At which pressure does the change in volume per atom of Ge2TeSe (P4/mmm) reach -1.18 %, within 0.20 %? PET-MAD-S 1.6 calculations in UPET answer this. Calculations are available only at 0.5, 1, 1.5 and 2 GPa.

First run: 0.5 GPa, giving -0.88 %. A value above the target at the end of the range leaves only one direction open. The run with 1 GPa comes next and gives -1.74 %. Settings 0.5 GPa and 1 GPa are adjacent and their results enclose the target of -1.18 %. Neither lies within the tolerance, so the search ends without a match. The nearest result is -0.88 %, from 0.5 GPa. Interpolating linearly gives about 0.67 GPa.